The question considered here is the biaxial strain in the (10-10) plane at which ZnS (P6_3mc) attains a band gap of 1.93 eV, with a tolerance of 0.02 eV. Calculations with PBE, carried out in VASP 6.6.1, are used to answer it. Calculations are available only at 0, +1, +2 and +3 %.

Initially, a run is made at +2 %. It returns 1.81 eV. The value is lower than the target. To establish which way to proceed, a second calculation is performed at +1 %, which yields 1.92 eV. The value is thus close enough to the target of 1.93 eV, and the search concludes.